Search among bismuth-doped crystals for a target maximum gap near the Fermi level

Here, 10 bismuth-doped crystals are candidates, and the task is to find one whose maximum gap near the Fermi level is 1.005 eV, within 0.090 eV. Maximum gap near the Fermi level is calculated for each in turn with r2SCAN in the unnamed code.

Each candidate's distance to the site's neighbours, known from earlier calculations, is given in the following table.

```
candidate,crystal structure,defect,mean distance to neighbours (Å)
HgZnTe2,I-42d,"Bi-doped, cell of 32 atoms",2.7577
ZrTiP2Cl2,–,"Bi-doped, sheet, cell of 36 atoms",2.9458
SrCaTi2O6,I-42m,"Bi-doped, cell of 40 atoms",2.5571
GaP,zinc blende,"Bi-doped, cell of 32 atoms",2.6178
Zn2CdHgSe2S2,Pm,"Bi-doped, cell of 32 atoms",2.7742
WMoTe4,–,"Bi-doped, sheet, cell of 36 atoms",2.8652
VAg3Te4,P-43m,"Bi-doped, cell of 32 atoms",2.7644
BeCd3S4,P-43m,"Bi-doped, cell of 32 atoms",2.4940
AgCSN,C2/c,"Bi-doped, cell of 32 atoms",2.2411
CaF2,fluorite,"Bi-doped, cell of 24 atoms",2.5054
```

In earlier results for bismuth-doped crystals, crystals with a larger distance to the site's neighbours mostly show a smaller maximum gap near the Fermi level, and the candidates are chosen accordingly.

1. First, Bi-doped Zn2CdHgSe2S2 is calculated, giving 1.211 eV.
2. Too high. Next comes Bi-doped WMoTe4, whose distance to the site's neighbours is larger at 2.8652 Å, and it gives 1.050 eV.

That value lies within the tolerance, and the search among crystals ends here after two runs.